The aim here is to find the biaxial strain in the (0001) plane at which MgCdTe2 (P3m1) attains a density of 4.900 g/cm³, to within 0.009 g/cm³. The answer comes from calculations with PBEsol, run in VASP. Calculations are available only at the following settings: -1.6, -0.8, 0, +0.8 and +1.6 %.

At 0 %, the starting point, the calculation returns 4.810 g/cm³.

It is well established that stretching a crystal usually lowers its density. As the current result was too low, the setting −1.6 % was the sensible next choice, and it returned 4.901 g/cm³. With this result inside the tolerance, the search is complete after two runs.